There are 9 crystals with the half-Heusler structure to choose from, and the aim is a lattice parameter a of 6.89 Å, within 0.04 Å. Each candidate's lattice parameter a is computed separately at the PET-OMat-S level in UPET. The candidates, together with their mean atomic mass, already known, are set out below.

| candidate | mean atomic mass (u) |
|---|---|
| LiInSn | 80 |
| InAuBi | 174 |
| MnAuSb | 125 |
| AlCuPt | 95 |
| LaPtSb | 152 |
| TmNiP | 86 |
| VRuSb | 91 |
| MnNiSb | 78 |
| ZnHF | 28 |

For crystals with the half-Heusler structure, previous results indicate that the lattice parameter a tends to be larger when the mean atomic mass is higher. This tendency informs which candidate is tried. The first candidate is AlCuPt, whose lattice parameter a comes out at 5.86 Å. Being too low, the result points towards a higher mean atomic mass. The choice falls on InAuBi (174 u), which gives 6.90 Å. This crystal therefore meets the requirement, and the search is complete.